## Finding the biaxial strain in the (001) plane that gives Zr2NiP (P2_1/m) a chosen density

We want the density of Zr2NiP (P2_1/m) to come to 6.736 g/cm³, give or take 0.009 g/cm³, by changing the biaxial strain in the (001) plane. Each run is a calculation with MACE-MPA-0 in MACE. Only the following settings are available for runs: 0, +0.8, +1.6 and +2.4 %.

We begin at 0 % and obtain 6.796 g/cm³. Because stretching a crystal usually lowers its density, a result that is too high points toward +1.6 %. Running at +1.6 %, we obtain 6.681 g/cm³. From a straight line through the last two points we estimate +0.83 %. The closest setting available is +0.8 %, giving 6.738 g/cm³. Since this is within the tolerance, the search is finished after three runs.